# Search among crystals of four elements for a target band gap

Calculations with G0W0@PBE in VASP 6.6.1 are made for one candidate at a time to find which of 15 crystals of four elements has a band gap of 1.6 eV to within 0.1 eV. The crystal structures were relaxed with rVV10 beforehand.

For guidance, the mean atomic mass of each candidate is known and tabulated here.

| candidate | mean atomic mass (u) |
|---|---|
| AlB2AsN2 (Cm) | 25 |
| WMoSe2S2 (P-6m2) | 84 |
| Al4TeSeS2 (P3m1) | 47 |
| GeSnTeSe (Pm) | 99 |
| Ge2SnPbSe4 (Pm) | 98 |
| GaB2PN2 (Cm) | 25 |
| GaAsP2Te6 (R3) | 97 |
| GeSnSeS (Pm) | 76 |
| Ba2TiSnO6 (P4/mmm) | 54 |
| SrPbPBr (Pmm2) | 101 |
| MgGe2SnO4 (P4mm) | 44 |
| TiSnPb2O6 (P4mm) | 68 |
| Sn4TeSeS2 (Pm) | 93 |
| Ga4TeSeS2 (P3m1) | 69 |
| Ge3SnSe2S2 (Pm) | 70 |

Guiding rule, from earlier results for crystals of four elements: the mean atomic mass and the band gap mostly move in opposite directions, so a higher mean atomic mass points to a smaller band gap.

The first candidate is GaB2PN2. Its band gap comes out as 2.3 eV. This is too high, so a crystal with a higher mean atomic mass is next: Al4TeSeS2, with 47 u. It gives 1.6 eV. This crystal meets the target, and no further candidates need to be checked.